The task was to find which of 9 films that contain magnesium had a surface energy of 0.16 J/m², within 0.03 J/m². The surface energy was calculated with MACE-MPA-0 in MACE for one candidate at a time.

Before the search, the mean nearest-neighbour distance of each candidate was collected from earlier calculations:

```json
[
  {"candidate": "SrMgTeSe(11-20)", "crystal structure": "R3m", "film": "6.5 Å", "mean nearest-neighbour distance (Å)": 2.76},
  {"candidate": "MgHgS2(010)", "crystal structure": "Cm", "film": "10.3 Å", "mean nearest-neighbour distance (Å)": 2.46},
  {"candidate": "MgCd4Te5(100)", "crystal structure": "Imm2", "film": "4.7 Å", "mean nearest-neighbour distance (Å)": 2.78},
  {"candidate": "MgSnAs2(110)", "crystal structure": "I-42d", "film": "8.7 Å", "mean nearest-neighbour distance (Å)": 2.61},
  {"candidate": "MgAlAu2(10-10)", "crystal structure": "P6_3/mmc", "film": "7.6 Å", "mean nearest-neighbour distance (Å)": 2.66},
  {"candidate": "MgZn2CdO4(010)", "crystal structure": "Cm", "film": "5.0 Å", "mean nearest-neighbour distance (Å)": 1.96},
  {"candidate": "MgZn2P2(11-20)", "crystal structure": "P-3m1", "film": "3.9 Å", "mean nearest-neighbour distance (Å)": 2.44},
  {"candidate": "MgCu2O3(100)", "crystal structure": "Pmmn", "film": "6.1 Å", "mean nearest-neighbour distance (Å)": 1.90},
  {"candidate": "MgZnCdTe3(11-20)", "crystal structure": "P3m1", "film": "4.5 Å", "mean nearest-neighbour distance (Å)": 2.69}
]
```

Since earlier results for films that contain magnesium mostly paired a larger mean nearest-neighbour distance with a lower surface energy, this was used to decide which candidate to try.

The first calculation was for SrMgTeSe(11-20), and the result was 0.50 J/m².

Since the result was above the target, I moved to a larger mean nearest-neighbour distance and took MgCd4Te5(100) (2.78 Å). This gave 0.17 J/m².

The result was within the tolerance, so this crystal was the one looked for.